We want the biaxial strain in the (0001) plane at which the mean nearest-neighbour distance of ZnBe5Cd3Hg3S12 (P31m) reaches 2.271 Å, within 0.001 Å. PBE calculations in VASP answer this. The runs exist for -4.5, -3, -1.5 and 0 %, and for no other settings.

The search starts at 0 %, with a result of 2.284 Å. Our current result is too high. Because stretching a crystal usually moves its atoms apart, we choose -3 % next. That run gives 2.270 Å. That is close enough to 2.271 Å, and we stop here after two runs. To hit 2.271 Å exactly, the setting would be about -2.79 %, by interpolation between the runs.